Ionisation energy among films with (11-20) faces that contain phosphorus

Goal: find, among 9 films with (11-20) faces that contain phosphorus, a crystal whose ionisation energy is within 0.04 eV of 4.91 eV. The ionisation energy of each candidate is calculated separately with PBE in PySCF 2.15.1. Crystal structures were taken from earlier PBEsol relaxations. The table below lists the band gap of every candidate, taken from earlier calculations.

```
candidate	crystal structure	film	band gap (eV)
InBP2(11-20)	R3m	5.4 Å	0.22
AlGaPN(11-20)	P3m1	5.3 Å	1.08
In5As4P(11-20)	R3m	6.4 Å	0.46
Cd2PCl(11-20)	P3m1	4.3 Å	2.07
In3As2P(11-20)	P3m1	8.5 Å	1.04
AlIn4AsP4(11-20)	R3m	4.1 Å	1.86
GeSnPCl(11-20)	R3m	7.8 Å	0.45
AlInSbP(11-20)	R3m	4.2 Å	1.71
AlInP2(11-20)	R3m	6.0 Å	0.60
```

Earlier results for films with (11-20) faces that contain phosphorus show that those with a larger band gap mostly have a higher ionisation energy. This guides the choice of candidates. The first candidate is GeSnPCl(11-20), with an ionisation energy of 4.56 eV. Since the value is below the target, the next candidate has a larger band gap: In3As2P(11-20) at 1.04 eV, giving 4.92 eV. With this result the crystal in question is found, after two runs.